Target: a uniaxial stress of 2.8 GPa for RuOsAs4 (P2/m), within 0.5 GPa. The setting varied is strain along [001] under uniaxial stress, and each run is carried out with PBE in VASP. Calculations can be carried out only at -1.5, -0.75, +0.75 and +1.5 %, so any answer is restricted to these settings.

Starting at +1.5 % gives a value of 5.1 GPa. Because more stretching needs more tensile stress and the current value is too high, the workflow selects -0.75 % as the next setting. It returns -2.7 GPa. A straight line through the last two runs reaches the target at about +0.84 %. The nearest available setting is +0.75 %, which gives 2.6 GPa. This meets the target of 2.8 GPa within the tolerance, which concludes the search.

Each run discussed in this section appears in the table below, listed in the order in which it was made.

| strain (%) | uniaxial stress (GPa) |
|---|---|
| 1.5 | 5.1 |
| -0.75 | -2.7 |
| 0.75 | 2.6 |